At which biaxial strain in the (110) plane does the mean nearest-neighbour distance of InBN2 (P-4m2) reach 1.7953 Å, within 0.0005 Å? This is answered with SevenNet-0 calculations in SevenNet 0.13.0. The accessible settings are limited to -1, -0.5, 0, +0.5 and +1 %, and no intermediate values can be run.

At 0 %, the first run gives 1.8009 Å. Because stretching a crystal usually moves its atoms apart, a value that is too high indicates which side to search next. The choice is −1 %, giving 1.7955 Å. The search is complete, since this value is within the tolerance.